**What share of Cd replaced by Zn gives LiCdAs (half-Heusler) the mean nearest-neighbour distance we want?**

At which share of Cd replaced by Zn does the mean nearest-neighbour distance of LiCdAs (half-Heusler) reach 2.67 Å, give or take 0.01 Å? Calculations with PBE in VASP 6.6.1 can answer that. Results can be obtained for 0, 25, 50, 75 and 100 % and nothing in between.

The first run, at 100 %, gives 2.59 Å. The opening run sat at one end of the range of settings, and its value was too low. With only one direction left to explore, we move to 75 %, which produces 2.60 Å. The result moved toward the target without reaching it. A run further on, at 50 %, gives 2.65 Å. That step went the right way but not far enough, so the next run is at 25 %, further on. It gives 2.67 Å. With 2.67 Å at 25 %, the target is met after four runs.

All of the runs mentioned so far are collected below, in the order they were done.

```
share replaced (%)  mean nearest-neighbour distance (Å)
100                                                2.59
75                                                 2.60
50                                                 2.65
25                                                 2.67
```